To identify a crystal with a volume per atom of 24.8 Å³ (tolerance 0.6 Å³) among 15 crystals that contain aluminium, MACE-MPA-0 calculations were run in MACE for one candidate at a time. The mean atomic mass was already known for every candidate and is listed below.

| candidate | structure | mean atomic mass (u) |
|---|---|---|
| Ti2Al4W3 | C222 | 83.91 |
| Al3BN4 | Cm | 18.47 |
| AlAuSe2 | I-42d | 95.47 |
| LaScAlBiO6 | I-4 | 51.58 |
| AlGa3P4 | P3m1 | 45.01 |
| Y3Al3Ni2Pd | P-6 | 63.50 |
| Al2Ga2In4Sb3As5 | Amm2 | 87.04 |
| Sc6TiAlN8 | Fm-3m | 28.54 |
| AlGa3SbAs3 | Cm | 72.83 |
| ScAlN2 | Imma | 24.99 |
| Al2NiAgRu | I4mm | 64.32 |
| TiAl | R-3m | 37.42 |
| Y2Sc4AlInN8 | P-1 | 38.22 |
| AlHO2 | Pmn2_1 | 15.00 |
| Al2BSbAs2 | Imm2 | 56.06 |

Earlier results for crystals that contain aluminium showed that those with a higher mean atomic mass mostly had a larger volume per atom. This guided the choice of candidates.

The initial candidate, Al3BN4, gave a volume per atom of 9.5 Å³. The next candidate, AlGa3SbAs3, was chosen for its higher mean atomic mass of 72.83 u, because the previous value was too low. It gave 25.0 Å³. With this result, the crystal that was looked for had been found.